This search looks for a crystal among 10 crystals that contain caesium whose maximum zone-centre phonon frequency without LO shift comes to 870.92 cm⁻¹, to within 30.00 cm⁻¹. Each is calculated in turn with r2SCAN in the unnamed code.

Earlier calculations supply mean nearest-neighbour distance for all candidates, listed below.

```
candidate          structure  mean nearest-neighbour distance (Å)
Cs2LiLaCl6             Fm-3m                                 2.85
Cs2LiLaI6              Fm-3m                                 3.27
CsLiCrO4               F-43m                                 1.92
Cs2PtCl6               Fm-3m                                 2.63
CsSrBr3                 Pnma                                 3.15
Cs2GeF6                Fm-3m                                 2.12
CsKNb2O6                 R3m                                 2.06
Cs2Pb2O3                R-3m                                 2.47
CsZnF3      cubic perovskite                                 2.28
Cs3AlF6                Fm-3m                                 2.22
```

For crystals that contain caesium, a larger mean nearest-neighbour distance has mostly gone with a lower maximum zone-centre phonon frequency without LO shift in earlier results. That trend steers the selection.

1. Starting point Cs2GeF6, result 598.61 cm⁻¹.
2. This lies below the target. A crystal with a smaller mean nearest-neighbour distance is tried next: CsLiCrO4, at 1.92 Å. The result is 956.56 cm⁻¹.
3. Straight-line estimate for mean nearest-neighbour distance: 1.97 Å. Of the remaining crystals, CsKNb2O6 (2.06 Å) comes closest. Result 857.35 cm⁻¹.

Match found after three runs: this is the crystal that was sought.